Among 10 crystals of space group F-43m, we look for one whose mean nearest-neighbour distance is 2.25 Å, to within 0.02 Å. Each candidate is calculated separately with MACE-MPA-0, using MACE 0.3.16.

Below, the candidates are listed with their mean atomic mass, which we know beforehand.

| candidate | mean atomic mass (u) |
|---|---|
| Li2InAg | 59.1 |
| TaTeS | 113.5 |
| MnCoAuGe | 95.9 |
| BaNaNbBiO6 | 55.8 |
| MgAl4CdS8 | 35.8 |
| AlNiCuRh | 63.0 |
| ZrInNi4 | 73.5 |
| LiLu4AlSe8 | 97.5 |
| MnGaAgPt | 106.9 |
| BaSrScTaO6 | 54.7 |

The choice is guided by what earlier results show for crystals of space group F-43m. Within this group, a higher mean atomic mass mostly comes with a larger mean nearest-neighbour distance. The calculation for MnGaAgPt comes first and gives 2.73 Å. We are above the target, and a crystal with a lower mean atomic mass comes next: BaSrScTaO6, at 54.7 u. Its result is 2.20 Å. A linear estimate gives a mean atomic mass of about 59.6 u. Among the remaining candidates, Li2InAg comes closest at 59.1 u. It gives 2.87 Å. The result is above the target. We therefore choose a candidate with a lower mean atomic mass, namely BaNaNbBiO6 at 55.8 u, and obtain 2.24 Å. With this, the target of 2.25 Å is met, and the search among the crystals ends.